### Crystals that contain lead: selection by bulk modulus

Among 12 crystals that contain lead, a crystal is sought whose bulk modulus is 116.4 GPa, within 7.0 GPa. Each candidate is calculated in turn with PBEsol, using VASP 6.6.1. From earlier calculations, the candidates have the following values of formation energy.

\begin{tabular}{lrr}
\hline
candidate & structure & formation energy (eV/atom) \\
\hline
Pb2SeS & Pmn2\_1 & -0.536 \\
Si2SnPbO8 & Cmmm & -1.913 \\
HgPb2TeS2 & P3m1 & -0.283 \\
Ga2PbH2 & P-3m1 & 0.173 \\
ZrCuPb2 & P4/nmm & -0.073 \\
Sr6SnPbO2 & Fm-3m & -1.562 \\
Ge3Pb & P-4m2 & 0.192 \\
NaPb3 & P4/mmm & -0.128 \\
PbSbAsO6 & P312 & -1.438 \\
Sn3PbSe4 & Pm-3m & -0.460 \\
Ba2SnPbO6 & P4/mmm & -2.034 \\
MoPbO3 & cubic perovskite & -1.655 \\
\hline
\end{tabular}

Within crystals that contain lead, earlier data show that crystals with a higher formation energy mostly have a lower bulk modulus. This is used to direct the search.

The calculation for ZrCuPb2, the first candidate, gives a bulk modulus of 89.7 GPa.

Since the result is too low, Sn3PbSe4 is chosen next for its lower formation energy of -0.460 eV/atom. The result is 57.1 GPa.

Against the rule of thumb, Sn3PbSe4 lies further from the target. Other factors besides the formation energy evidently play a part, and the search goes on. As the value is below the target, PbSbAsO6 is tried next, having a lower formation energy (-1.438 eV/atom). It yields 112.2 GPa.

This lies within the tolerance of the target, and the crystal is the one looked for. The search ends after three runs.